We search 14 crystals that contain gallium for one with a volume per atom of 11.53 Å³ (to within 0.60 Å³), calculating candidates one by one with r2SCAN in the unnamed plane-wave code.

The candidates and their known mean atomic mass are as follows.

| candidate | structure | mean atomic mass (u) |
|---|---|---|
| GaAlAs2 | Cm | 61.6 |
| Sc3Al3Ga2Ru | P-62m | 50.7 |
| GaAlP2 | P4/mmm | 39.7 |
| Na2Ga3 | I4/mmm | 51.0 |
| LaGaGe | I4_1md | 93.8 |
| Sc2GaIn2N5 | R-3m | 45.9 |
| GaIn3Sb2P2 | Cmm2 | 90.0 |
| GaInAg2Se4 | P222_1 | 89.5 |
| AlGaIn2Se6 | Cm | 80.0 |
| AlGaIn2Se4 | I-42m | 80.3 |
| TiGa | P4/mmm | 58.8 |
| Sc5Ga3O12 | R3 | 31.3 |
| ScGa2InO6 | P-3m1 | 39.5 |
| GaInAsP | R3m | 72.6 |

For crystals that contain gallium, earlier results suggest that the volume per atom is mostly larger where the mean atomic mass is higher, and the search follows this trend.

LaGaGe comes first, and its volume per atom is 23.43 Å³.

To bring the value down, the search moves to a lower mean atomic mass and takes Na2Ga3 (51.0 u), which gives 22.99 Å³.

The result is above the target. Next is Sc5Ga3O12, with a lower mean atomic mass of 31.3 u, giving 10.88 Å³.

Drawing a straight line through the latest two results gives a mean atomic mass of about 32.4 u. We calculate ScGa2InO6 (39.5 u) and obtain 11.25 Å³.

The search ends here, since this crystal is the one that matches 11.53 Å³.